## Finding the share of Zn replaced by Mg at which Zn6TeSe3S2 (Pm) reaches a chosen Young's modulus

This part asks at which share of Zn replaced by Mg the Young's modulus of Zn6TeSe3S2 (Pm) comes to 54.92 GPa, with a tolerance of 1.00 GPa. To answer this, calculations were run with MACE-MPA-0 in MACE. Only a fixed set of settings is available for the runs, namely 0, 16.7, 50, 83.3 and 100 %.

At 50 %, the first calculation gives 50.81 GPa.

Because the result is too low and the direction is not yet known, a second run is made at 16.7 %. This gives 57.49 GPa. No setting gives a result within the tolerance. The settings 16.7 % and 50 % are next to each other, and the target of 54.92 GPa falls between their results. Of the two, 16.7 % comes closest with 57.49 GPa, and a linear interpolation places the target at roughly 30 %.